## Finding the share of Te replaced by S at which Sb4Te3Se3 (P2/m) reaches a target volume per atom

We look for the share of Te replaced by S at which Sb4Te3Se3 (P2/m) has a volume per atom of 26.2 Å³. A difference of 0.2 Å³ is allowed. The runs use PBE+D3(BJ) in GPAW 26.7.0. We can only run the calculation at 0, 33.3, 66.7 and 100 %. No other settings are available.

The first run, at 100 %, gives 24.8 Å³.
The first run used the setting at one end of the range, and its result was too low. Only settings on one side remain. The next run uses 66.7 % and gives 26.2 Å³.
This is close enough to 26.2 Å³. The search ends after two runs.